For HfSiTe (single layer), which biaxial strain in its plane gives a mean nearest-neighbour distance of 2.799 Å within 0.002 Å? Calculations with optB88-vdW in CP2K decide. Given: calculations can be carried out at 0, +0.5, +1 and +2 % and at no intermediate or further setting.

First run, at 0 %: 2.783 Å. Result so far: too low. Known relation: stretching a crystal usually moves its atoms apart. Next setting accordingly: +1 %. Value: 2.798 Å. That meets the target of 2.799 Å within the tolerance, so no further run is needed.